The aim is a lattice parameter a of 3.7236 Å for Pt2Se3S (P3m1), within 0.0010 Å, by changing the share of Se replaced by Sb. Each setting was calculated with PBE+D3(BJ), using the unnamed plane-wave code. Since the calculations can only be done at 0, 3.7, 8.33 and 16.67 %, the question really comes down to which of these settings gets closest.

The first run, at 8.33 %, gives 3.7411 Å.

That is too high, and one run alone does not tell which way to go, so the second run is at 0 %. It gives 3.7241 Å. Since this is within the tolerance, the search is finished, with two runs in total.